Question: which thickness of a film with (10-10) faces gives Ni2Cu7 (P-31m) a mean nearest-neighbour distance of 2.450 Å, within 0.003 Å? It is answered by runs with r2SCAN+rVV10 in the unnamed plane-wave code. The setting must be one of 3.7, 7.5, 11.2 and 15 Å, as no other runs are possible.

Run one is made at 7.5 Å and gives 2.417 Å. That is too low, and one run alone does not show which way to go, so a second run is made at 11.2 Å. It gives 2.439 Å. The value moved toward the target without reaching it. Going further, to 15 Å, gives 2.449 Å. That result is close enough to the target of 2.450 Å, and the search stops after three runs.